A screen of crystals that contain bismuth by band gap

The question is which of 13 crystals that contain bismuth has a band gap of 1.27 eV, within 0.10 eV. To answer it, the band gap is calculated with PBE in CP2K 2026.2, one candidate after the other. The crystal structures had been relaxed with PBEsol before these calculations.

The known values of the mean atomic mass for all candidates are as follows.

| candidate | structure | mean atomic mass (u) |
|---|---|---|
| InBi | CsCl type | 161.9 |
| Ca2Y2Bi2C | P-6m2 | 98.3 |
| Hg3Bi2 | Pn-3m | 203.9 |
| NaTi2BiO6 | R3 | 42.4 |
| AlBiO4 | P3_221 | 50.0 |
| Sr2TaBiO6 | Amm2 | 66.1 |
| NiAuSn6Bi2 | C2 | 138.6 |
| Ba2NbBiO6 | Pmm2 | 67.3 |
| InCo3BiS2 | R-3m | 80.7 |
| InBi | zinc blende | 161.9 |
| LiNbBi2O6 | Pm | 61.4 |
| CdBiClO2 | Cmcm | 77.8 |
| TaPb2BiO6 | Pmm2 | 90.0 |

Within crystals that contain bismuth, those with a higher mean atomic mass have mostly shown a smaller band gap in earlier results, and this guides the search. We start with InCo3BiS2, which gives 0.00 eV. The result lies below the target. The next candidate therefore has a lower mean atomic mass: NaTi2BiO6, at 42.4 u, which gives 2.65 eV. A linear estimate based on the last two results points to a mean atomic mass of about 62.3 u, and LiNbBi2O6, the nearest remaining candidate at 61.4 u, yields 2.50 eV. To bring the value down, the search moves to a higher mean atomic mass. With 67.3 u, Ba2NbBiO6 is chosen, and it gives 1.24 eV. This crystal meets the target within the tolerance, which ends the search after four runs.